# Screening crystals of space group P4/mmm that contain indium for a target density of states near the Fermi level

The target is a density of states near the Fermi level of 0.48 states/eV per atom, within 0.01 states/eV per atom. There are 8 crystals of space group P4/mmm that contain indium to choose from. Each is calculated in turn with PBEsol in GPAW 26.7.0. Before these calculations, the structures had been relaxed with PBE.

For each candidate, the known mean atomic mass is shown in the table.

```
candidate  mean atomic mass (u)
AlIn3                        93
InTlSeS                     108
In3Au                       135
InCuAu2                     143
LiInSe2                      70
BaIn4Sn3                    119
InCuPt2                     142
BaIn4Si3                     85
```

For crystals of space group P4/mmm that contain indium, earlier results link the mean atomic mass and the density of states near the Fermi level. A higher mean atomic mass mostly means a lower density of states near the Fermi level. The choice of candidates follows this rule.

1. We start with InCuAu2, which gives 0.29 states/eV per atom.
2. The value falls short of the target. AlIn3, whose mean atomic mass is lower at 93 u, is calculated next. It gives 0.48 states/eV per atom.

This crystal is the one we looked for. The search ends here.